Which of these 10 copper-doped crystals that contain iron reaches a change in volume per atom of 0.270 %, to within 0.020 %? To find out, we run EAM calculations in LAMMPS, one crystal after another. The table below lists the distance to the site's neighbours of each candidate, taken from earlier calculations.

```json
[
  {"candidate": "FeCoPt2", "crystal structure": "P4/mmm", "defect": "Cu-doped, cell of 32 atoms", "mean distance to neighbours (Å)": 2.639},
  {"candidate": "Fe3Co2Ni", "crystal structure": "P4/mmm", "defect": "Cu-doped, cell of 24 atoms", "mean distance to neighbours (Å)": 2.480},
  {"candidate": "Fe7Ni", "crystal structure": "Im-3m", "defect": "Cu-doped, cell of 32 atoms", "mean distance to neighbours (Å)": 2.495},
  {"candidate": "Fe3Pt", "crystal structure": "Cu3Au type", "defect": "Cu-doped, cell of 32 atoms", "mean distance to neighbours (Å)": 2.551},
  {"candidate": "FeCoPd2", "crystal structure": "Pmmm", "defect": "Cu-doped, cell of 32 atoms", "mean distance to neighbours (Å)": 2.668},
  {"candidate": "FeNi", "crystal structure": "P4/mmm", "defect": "Cu-doped, cell of 32 atoms", "mean distance to neighbours (Å)": 2.538},
  {"candidate": "FeNiPt2", "crystal structure": "P4/mmm", "defect": "Cu-doped, cell of 32 atoms", "mean distance to neighbours (Å)": 2.631},
  {"candidate": "FeCo3Ni3Pt", "crystal structure": "P-4m2", "defect": "Cu-doped, cell of 32 atoms", "mean distance to neighbours (Å)": 2.552},
  {"candidate": "Fe3Co4Ni5", "crystal structure": "Amm2", "defect": "Cu-doped, cell of 24 atoms", "mean distance to neighbours (Å)": 2.523},
  {"candidate": "FeCo", "crystal structure": "R-3m", "defect": "Cu-doped, cell of 32 atoms", "mean distance to neighbours (Å)": 2.535}
]
```

Previous results for copper-doped crystals that contain iron show change in volume per atom mostly decreasing as distance to the site's neighbours increases, so the candidates are chosen with that in mind.

First up is Cu-doped Fe3Pt. The calculation gives a change in volume per atom of −0.298 %. The result is below the target. Next is Cu-doped Fe3Co2Ni, whose distance to the site's neighbours is smaller at 2.480 Å, and it comes out at 0.525 %. Going by a straight line through the last two points, the target should sit at a distance to the site's neighbours of about 2.502 Å. The best match still available is Cu-doped Fe7Ni, with 2.495 Å. Its result is 0.379 %. From the last two results, a linear estimate gives a distance to the site's neighbours of about 2.506 Å. Cu-doped Fe3Co4Ni5, at 2.523 Å, is the closest remaining candidate, and the calculation gives 0.297 %. Drawing a straight line through the two latest results, we expect the target near a distance to the site's neighbours of 2.532 Å. The closest remaining candidate is Cu-doped FeCo (2.535 Å), which gives 0.171 %. The search ends here without a match. Based on the results so far and the rule that guided the search, the wanted crystal should have a distance to the site's neighbours between 2.523 Å and 2.535 Å, but none of the untried candidates falls in that range. The closest result came from Cu-doped Fe3Co4Ni5, at 0.297 %.